Which biaxial strain in the (11-20) plane gives La2O3 (P-3m1) the wanted strain normal to the plane

The question is at which biaxial strain in the (11-20) plane the strain normal to the plane of La2O3 (P-3m1) reaches -0.86 %, within 0.20 %. I answered it with PBEsol calculations in VASP. We can only run the calculations at -2, -1, +1 and +2 %.

The first setting is -2 %. The result is 2.08 %. The value so far is too high. Since a crystal that is stretched in a plane usually gets thinner across it, the next run was +1 %, which gave -0.99 %. This meets the target of -0.86 % within the tolerance, and the search stops after two runs. Exactly -0.86 % would correspond to about +0.87 %, by interpolation between the runs.